**Candidates among films with (11-20) faces with a prescribed surface energy**

Among 10 films with (11-20) faces, a crystal with a surface energy of 3.193 J/m², within 0.100 J/m², is sought. Calculations with r2SCAN in the unnamed plane-wave code are carried out for one candidate after another. The following table lists the candidates together with their mean nearest-neighbour distance, taken from earlier calculations.

\begin{tabular}{lrrr}
\hline
candidate & crystal structure & film & mean nearest-neighbour distance (Å) \\
\hline
RuMo(11-20) & WC type & 5.5 Å & 2.5665 \\
HfNb2VC4(11-20) & R3m & 6.3 Å & 2.0555 \\
HfWN2(11-20) & P-6m2 & 8.8 Å & 2.1176 \\
AlNi(11-20) & R-3m & 8.2 Å & 2.4324 \\
MoC(11-20) & WC type & 8.7 Å & 2.1242 \\
Co2NiSi6(11-20) & P-3m1 & 7.5 Å & 2.2885 \\
Cd2Hg2Te3Se(11-20) & R3m & 11.6 Å & 2.7329 \\
MgCdSeS(11-20) & P3m1 & 8.3 Å & 2.4598 \\
KBiS2(11-20) & R-3m & 10.2 Å & 2.8118 \\
Al3InN4(11-20) & P3m1 & 4.8 Å & 1.8595 \\
\hline
\end{tabular}

The choice was guided by earlier results for films with (11-20) faces, in which the surface energy is mostly lower where the mean nearest-neighbour distance is larger. First, RuMo(11-20) is calculated, giving a surface energy of 2.809 J/m². Since the value is too low, a candidate with a smaller mean nearest-neighbour distance is chosen. MgCdSeS(11-20) (2.4598 Å) gives 0.458 J/m². With MgCdSeS(11-20), the search moves away from the target, contrary to the rule of thumb. The mean nearest-neighbour distance is therefore not decisive on its own. The search is continued. With the result too low, HfNb2VC4(11-20) is taken next, as its mean nearest-neighbour distance of 2.0555 Å is smaller. It gives 3.218 J/m². The target of 3.193 J/m² is matched within the tolerance by this crystal, and the search was closed after three runs.